Which biaxial strain in the (0001) plane gives GaPbTe (R-3m) a volume per atom of 32.95 Å³, within 0.03 Å³? Calculations with rev-vdW-DF2 in CP2K 2026.2 will tell us. Here the choice is fixed in advance: a run is possible at -1.5, -1, -0.5 and 0 % and at no other setting.

The first run, at 0 %, gives 33.48 Å³.

Here is the reasoning. The value is too high, and stretching a crystal usually gives it more volume. Following that, we pick −0.5 % and get 33.34 Å³.

Put a straight line through the last two results and it crosses the target around −1.89 %. The closest setting on offer is −1.5 %, which gives 32.95 Å³.

So we are within the tolerance of the target and can stop here.

Below is every run from the steps above, kept in the order they happened.

```
strain (%)  volume per atom (Å³)
0                          33.48
−0.5                       33.34
−1.5                       32.95
```